### Crystals that contain tin: selection by shear modulus

Among 11 crystals that contain tin, a crystal is sought whose shear modulus equals 55.99 GPa, within 1.00 GPa. Each candidate is calculated in turn with rev-vdW-DF2 in CP2K. Values of the volume per atom, taken from earlier calculations, are shown for every candidate in the table.

| candidate | volume per atom (Å³) |
|---|---|
| ScAuSn (half-Heusler) | 22.865 |
| Sn2TeS (P4/mmm) | 30.015 |
| Pd3Sn (Cu3Au type) | 16.615 |
| Sn2TeSe (P4/mmm) | 31.124 |
| PtSnS4 (P3m1) | 21.322 |
| K2Sn2SbP (P3m1) | 33.681 |
| GeSnS2 (R3m) | 23.168 |
| Si2SnC (Fmm2) | 19.149 |
| WSnS4 (P2/m) | 21.416 |
| LaSnPb2 (P4/mmm) | 30.602 |
| Si3Sn4C (Pm) | 23.044 |

Earlier results for crystals that contain tin show that those with a larger volume per atom mostly have a lower shear modulus, and this guides the choice.

For the first candidate, ScAuSn, the shear modulus comes out as 45.71 GPa. The value is below the target. Moving to a smaller volume per atom, the search turns to Si2SnC (19.149 Å³), which gives 55.73 GPa. Since its value falls within the tolerance, this crystal is the one sought.